Searching among films that contain aluminium for a given electron affinity

One at a time, candidates from 8 films that contain aluminium are calculated with r2SCAN+D4 in VASP 6.6.1, until one shows an electron affinity of 3.9 eV within 0.1 eV. The crystal structures had been relaxed with PBEsol before these calculations.

Earlier calculations give the band gap of each candidate, as listed below.

| candidate | crystal structure | film | band gap (eV) |
|---|---|---|---|
| AlGa4Sb5(11-20) | R3m | 8.7 Å | 0.790 |
| InAlSb2(11-20) | P3m1 | 4.5 Å | 1.671 |
| LiAlO2(11-20) | R-3m | 7.0 Å | 3.893 |
| Al4C3(11-20) | R-3m | 8.3 Å | 1.219 |
| Al2O3(0001) | R-3c | 8.7 Å | 5.677 |
| Al2GaInN4(010) | Cm | 8.1 Å | 1.843 |
| Al3InN4(11-20) | P3m1 | 8.0 Å | 1.776 |
| Al2AsP(11-20) | R3m | 7.9 Å | 1.554 |

For films that contain aluminium, earlier results suggest that the electron affinity is mostly smaller where the band gap is larger. The choice of candidates follows this trend.

First, InAlSb2(11-20) is calculated. Its electron affinity is 3.7 eV. To bring the value up, a crystal with a smaller band gap is chosen: Al4C3(11-20), at 1.219 eV. It gives 3.7 eV. Too low, so AlGa4Sb5(11-20) is tried next, with a smaller band gap of 0.790 eV. Its result is 4.0 eV. With this result the target is met, and the search among the crystals is complete.